Our target is an electron affinity of 3.660 eV for GaSe (single layer), within 0.040 eV, and the setting to vary is the biaxial strain in its plane. Each run is an r2SCAN calculation in VASP 6.6.1. Only certain settings are open to the calculations here, namely 0, +1, +2 and +4 %.

We begin at 0 %, which yields 3.584 eV.
The search began at an extreme setting, and the result came out too low. That leaves settings on one side only. Trying +2 % next gives 3.983 eV.
Because the target falls between the results for 0 % and +2 %, the next setting is +1 %, which lies between them. It gives 3.785 eV.
The target of 3.660 eV falls in the gap between two neighbouring settings, 0 % and +1 %, and neither result is within the tolerance. The search therefore stops with 0 % as the closest, at 3.584 eV. Drawing a straight line between the two results suggests the target would be met at about +0.4 %.